The biaxial strain in the (0001) plane that gives FeNi4Pt (P3m1) a chosen density of states near the Fermi level

At which biaxial strain in the (0001) plane does the density of states near the Fermi level of FeNi4Pt (P3m1) reach 1.405 states/eV per atom? A deviation of 0.004 states/eV per atom is allowed. The runs use PBE in FLEUR MaX-R8.1. The structures came from an earlier relaxation. That relaxation used PBEsol. The settings at which a calculation may be performed are restricted to -1, -0.5, 0, +0.5 and +1 %.

The first run is at −0.5 %. It gives 1.361 states/eV per atom. The value is below the target. The direction is not yet known. A second run at −1 % gives 1.338 states/eV per atom. The last two runs give a straight line. That line hits the target at roughly +0.46 %. So the next run is at +0.5 %. It yields 1.403 states/eV per atom. The value is close enough to the target. No further runs are needed.

All runs are collected in the table below. The order is the order of calculation.

```
strain (%)	DOS within 0.2 eV of the Fermi level (states/eV per atom)
-0.5	1.361
-1	1.338
0.5	1.403
```